Searching crystals that contain copper for a target density of states near the Fermi level

Among 12 crystals that contain copper, we seek one with a density of states near the Fermi level of 0.26 states/eV per atom within 0.04 states/eV per atom. The calculations use WC as implemented in Elk, one candidate at a time. Before computing these properties, we relaxed each structure with PBE.

The following table gives the known mean atomic mass for all candidates.

| candidate | structure | mean atomic mass (u) |
|---|---|---|
| CuSn | P4/mmm | 91.13 |
| AlCu | CsCl type | 45.26 |
| Ni3Cu | Pmmm | 59.91 |
| Sc2Cu3Ru3C2 | P4mm | 60.78 |
| CuRh3 | Pmmm | 93.07 |
| AlCu | P4/mmm | 45.26 |
| InCu | P4/mmm | 89.18 |
| Sc2Cu3Ru3C2 | P-4m2 | 60.78 |
| TaAl2Cu | I4/mmm | 74.61 |
| Li2CuGe | F-43m | 37.51 |
| CuRu | P4/mmm | 82.31 |
| CuPt3 | Pmmm | 162.20 |

Earlier results for crystals that contain copper show that a higher mean atomic mass mostly goes with a higher density of states near the Fermi level. This trend guides the choice of candidates. Our first candidate, AlCu (P4/mmm), yields 0.34 states/eV per atom. This exceeds the target. The next candidate has a lower mean atomic mass. We choose Li2CuGe, with 37.51 u, which yields 0.27 states/eV per atom. With this result inside the tolerance, the search identifies this crystal and stops.